# Selecting among crystals that contain magnesium by minimum direct gap

The aim is to find, among 16 crystals that contain magnesium, one whose minimum direct gap equals 5.351 eV within 0.200 eV. Candidates are calculated one at a time with r2SCAN, using VASP 6.6.1. Prior to these calculations, the structures were relaxed with PBE. The mean atomic mass of each candidate is already known and is listed below.

\begin{tabular}{lrr}
\hline
candidate & structure & mean atomic mass (u) \\
\hline
MgTa2O6 & P4\_2/mnm & 53.58 \\
Mg2Zn3O5 & R3m & 32.47 \\
MgZnGa4O8 & F-43m & 35.47 \\
MgTiO3 & I4/mcm & 24.03 \\
MgZrO3 & R3c & 32.71 \\
MgBeO2 & P3m1 & 16.33 \\
MgSO & R3 & 24.12 \\
Mg3PbS4 & R3m & 51.04 \\
CaMg2Bi2 & P-3m1 & 101.33 \\
BaMg2Sb2 & P-3m1 & 85.89 \\
MgCd2Te3 & P3m1 & 105.32 \\
MgGeO3 & C2/c & 28.99 \\
Mg2Cd4TeS5 & P3m1 & 65.51 \\
Mg2HfTiO6 & P4/mmm & 37.10 \\
Mg3CdO4 & Cm & 31.17 \\
Mg2ZnCdO4 & P3m1 & 36.30 \\
\hline
\end{tabular}

Earlier results for crystals that contain magnesium link a higher mean atomic mass to a smaller minimum direct gap in most cases, and the candidates are chosen accordingly.

As the first candidate, Mg2HfTiO6 has a minimum direct gap of 1.814 eV. Since the result falls short of the target, the next candidate has a lower mean atomic mass. This is MgBeO2 (16.33 u), which gives 5.188 eV. It is the crystal that was looked for, and the search ends here.